### Finding a target band gap among crystals of space group Cm

Among 11 crystals of space group Cm, one with a band gap of 3.060 eV, within 0.100 eV, is sought. Calculations use WC in SIESTA, for one candidate at a time.

Earlier calculations give the formation energy of each candidate. The table lists these values.

```
candidate    formation energy (eV/atom)
Mg4In8SbAs3                     -0.1257
Ni3AgSn2Sb                      -0.0837
Zn7Te5SeS                       -0.3869
Lu2AlGaO6                       -3.0418
Li3AlGa2S5O                     -1.2514
Sc2AlGaO6                       -3.0867
Ga4N3F3                         -1.3299
Ga4P3F3                         -1.2612
AlGa7As5P3                      -0.3646
Cd7Te5SeS                       -0.3355
NbVO5                           -2.5566
```

Among crystals of space group Cm, earlier results link a higher formation energy to a smaller band gap in most cases. This guides the search.

For Sc2AlGaO6, the first candidate, the band gap is 3.792 eV. The result is too high. We turn to a higher formation energy and choose NbVO5 (-2.5566 eV/atom). It yields 1.526 eV. From the last two results, a linear estimate gives a formation energy of about -2.9155 eV/atom. Among the remaining crystals, Lu2AlGaO6 is nearest, at -3.0418 eV/atom. The calculation gives 3.081 eV. The crystal matches the target within the tolerance. The search ends.